**Biaxial strain in the (001) plane as a control parameter for the density of W5Si9Ge (Fmm2)**

This section determines which biaxial strain in the (001) plane brings the density of W5Si9Ge (Fmm2) to 10.10 g/cm³ within 0.02 g/cm³, using PBE in VASP. Calculations are available only at -3, -2, -1 and 0 %.

Beginning at 0 %, the calculation returns 9.95 g/cm³. It is known that stretching a crystal usually lowers its density. Given a result that is too low, the search continued with -1 %, which gave 10.11 g/cm³. The value falls within the tolerance, which ends the search after two runs. An interpolation between the calculated points puts exactly 10.10 g/cm³ at about -0.94 %.